Looking through crystals that contain barium for a given elastic constant C44

The goal is an elastic constant C44 of 50 GPa, with a tolerance of 3 GPa, among 10 crystals that contain barium. We work through them one by one with SevenNet-0 calculations in SevenNet 0.13.0.

Earlier calculations give us the formation energy for each candidate. They are collected here:

| candidate | formation energy (eV/atom) |
|---|---|
| BaSr2Nb3O9 (P-3m1) | −2.795 |
| BaRu2PbO6 (P4/mmm) | −1.349 |
| Ba2SnPbO6 (P4/mmm) | −1.973 |
| BaSrGe2O6 (P4/mmm) | −2.169 |
| BaSrTiRuO6 (P4/mmm) | −2.470 |
| Ba2Pt3O8 (R-3m) | −1.252 |
| Ba3Zr2NbO9 (P4/mmm) | −3.111 |
| BaCaRu2O6 (P4/mmm) | −1.725 |
| KBaI2Br (P4/mmm) | −1.795 |
| BaSnO2F2 (R3m) | −2.371 |

For crystals that contain barium, the formation energy and the elastic constant C44 have mostly moved in opposite directions in earlier results: a higher formation energy, a lower elastic constant C44. That tells us where to look next.

1. First we calculate BaSrGe2O6. The result is 121 GPa.
2. The result is above the target, so we pick a crystal with a higher formation energy, namely Ba2Pt3O8 at −1.252 eV/atom, and get 15 GPa.
3. Using a straight line through the two latest results, we'd want a formation energy of about −1.555 eV/atom. Among those left, BaCaRu2O6 is nearest at −1.725 eV/atom, and its result is 51 GPa.

Since the result is within the tolerance of the target value, this is the crystal we wanted.